Which of the point defects in crystals that contain gallium reaches a wanted maximum gap near the Fermi level

Here I try to find, out of 9 point defects in crystals that contain gallium, one whose maximum gap near the Fermi level is 1.09 eV within 0.06 eV. Each candidate is calculated separately with PBE in Quantum ESPRESSO 7.5. From earlier calculations, I already have the change in volume per atom for every candidate:

| candidate | crystal structure | defect | change in volume (%) |
|---|---|---|---|
| AlGaIn2N4 | P3m1 | Zn-doped, cell of 32 atoms | 0.86 |
| AlGa5N6 | P3m1 | As-doped, cell of 36 atoms | 4.36 |
| GaInBi2O6 | R3 | Cd-doped, cell of 30 atoms | -2.05 |
| Al4GaP5 | R3m | In-doped, cell of 30 atoms | 1.54 |
| Zn2Al3GaO8 | R-3m | Mg-doped, cell of 28 atoms | -0.10 |
| ScGa2InO6 | P-3m1 | P-doped, cell of 30 atoms | 6.82 |
| GaInP2 | P-4m2 | Pb-doped, cell of 32 atoms | 1.56 |
| Sc3GaN4 | Pmm2 | Cd-doped, cell of 32 atoms | 1.81 |
| Ti2GaCuO6 | R3 | Hg-doped, cell of 40 atoms | 3.45 |

Among point defects in crystals that contain gallium, those with a larger change in volume per atom have mostly shown a smaller maximum gap near the Fermi level in earlier results. I relied on this when selecting candidates. For Cd-doped Sc3GaN4, the first candidate, I get 1.30 eV. The result is too high. I move to a larger change in volume per atom and try Hg-doped Ti2GaCuO6 (3.45 %), which gives 1.11 eV. This crystal meets the target of 1.09 eV, which ends the search.